Runs with MACE-MPA-0+D3(BJ) in MACE 0.3.16 were carried out on ZnCd4TeSe4 (R3m) to find the strain along [0001] under uniaxial stress that gives a mean nearest-neighbour distance of 2.617 Å, within 0.001 Å. Calculations can be carried out only at the following settings: -2, -1, 0, +1 and +2 %.

A first run was made at 0 %, giving 2.620 Å. The result so far is too high. Given that stretching a crystal usually moves its atoms apart, the appropriate next setting is −2 %, and the value obtained with it is 2.612 Å. According to a straight line through the last two points, the target lies at about −0.8 %. A run at the nearest setting, −1 %, yielded 2.616 Å. The tolerance is met, so the search is ended here.

For reference, the runs are tabulated below in the sequence in which they were performed.

```
strain (%),mean nearest-neighbour distance (Å)
0,2.620
-2,2.612
-1,2.616
```